The question is which of 10 crystals that contain zirconium has an effective electron mass of 1.5 mₑ, within 0.1 mₑ. The effective electron mass is calculated with PBEsol+U in SIESTA, one candidate at a time. The geometries come from a prior relaxation with PBE. The band gap for each candidate, from earlier calculations:

| candidate | band gap (eV) |
|---|---|
| PbZrO3 (I4/m) | 2.3 |
| ZrHf2SnO8 (Pmm2) | 2.3 |
| ZrHfGe2O8 (P2) | 3.1 |
| Ba2SrZr3O9 (Pmm2) | 3.0 |
| KZr2BiO6 (C2/m) | 3.0 |
| NaZr2BiO6 (C2/m) | 3.3 |
| ZrTiGe2O6 (I4mm) | 1.6 |
| ZrHfTiO6 (P3m1) | 2.3 |
| ZrTi2Pb3O9 (P4mm) | 2.3 |
| ZrHfTi2O8 (I-4) | 3.4 |

In earlier results for crystals that contain zirconium, the effective electron mass was mostly larger where the band gap was larger. I took this as the guide for the search.

For PbZrO3, the first candidate, the result is 0.4 mₑ. That is too low, so the next candidate has a larger band gap: Ba2SrZr3O9, at 3.0 eV. It gives 0.5 mₑ. Below the target. ZrHfTi2O8 has a larger band gap, 3.4 eV, and gives 3.6 mₑ. A linear estimate through the last two results puts the band gap at about 3.1 eV. The nearest remaining crystal, ZrHfGe2O8 at 3.1 eV, gives 0.6 mₑ. The linear estimate from the last two results is a band gap of about 3.2 eV. The closest remaining candidate is NaZr2BiO6, at 3.3 eV, giving 1.5 mₑ. This crystal is the one being sought, so the search ends after five runs.